Among 14 crystals of space group Cm, a crystal is sought whose density equals 4.417 g/cm³ to within 0.200 g/cm³. Candidates are calculated one after the other with PBE in VASP.

The known mean atomic masses of the candidates are listed in the table below.

```
candidate,mean atomic mass (u)
GaB5P6,25.80
Al2In3As4P,72.91
Zn3Cd5Te8,111.19
Tl3SeS2N,110.03
MnCd5Te4Se2,107.11
Li2TiCu2S4,35.23
Ga2In4As3P3,76.37
Li3Cd3Ag6Sn4,92.51
Rb4P3Br3,67.45
BeCdSeS,58.11
ZrSnPb2O6,72.03
In5SbAs4,99.55
MnHg5Te4Se2,143.85
VW2Si5Ge,70.19
```

In earlier results for crystals of space group Cm, the mean atomic mass and the density mostly rise together: a higher mean atomic mass goes with a higher density. This is used to select candidates. The search begins with Ga2In4As3P3, which gives 4.873 g/cm³. Since the value is too high, a candidate with a lower mean atomic mass follows, namely Rb4P3Br3 with 67.45 u. The calculation gives 2.388 g/cm³. A straight line through the last two results puts the target at a mean atomic mass of about 74.73 u. Of the remaining candidates, Al2In3As4P comes nearest (72.91 u), and it gives 4.598 g/cm³. The result matches the target of 4.417 g/cm³, so this is the crystal that was looked for.